Among 11 crystals that contain zirconium, one is sought whose volume per atom lies within 0.200 Å³ of 11.425 Å³. The volume per atom is obtained candidate by candidate from MACE-MPA-0 calculations in MACE.

The candidates and their known mean atomic masses are listed here.

| candidate | structure | mean atomic mass (u) |
|---|---|---|
| Zr2HfPb3O9 | P3m1 | 75.10 |
| Ba3Zr2S7 | I4/mmm | 68.24 |
| ZrTiGe2O8 | Immm | 34.36 |
| ZrHf2C3 | P2/m | 80.71 |
| Zr2TlSbO6 | Amm2 | 60.46 |
| Zr2NbVO8 | I-4 | 37.86 |
| Ca3ZrHfO7 | I4mm | 41.83 |
| Zr3CrN4 | R-3m | 47.71 |
| Zr2FePbO6 | P4/mmm | 54.15 |
| ZrNiSi2 | Pmc2_1 | 51.52 |
| ZrSn2Pb3O9 | P4/mmm | 72.95 |

Among crystals that contain zirconium, a higher mean atomic mass has mostly gone with a larger volume per atom in earlier results, and the choice is guided by this.

Starting with ZrNiSi2, one obtains 14.968 Å³. With the result above the target, Zr2NbVO8 follows, having a mean atomic mass of 37.86 u, which is lower. Its result is 11.350 Å³. The result falls within the tolerance of the target, so this is the crystal being sought.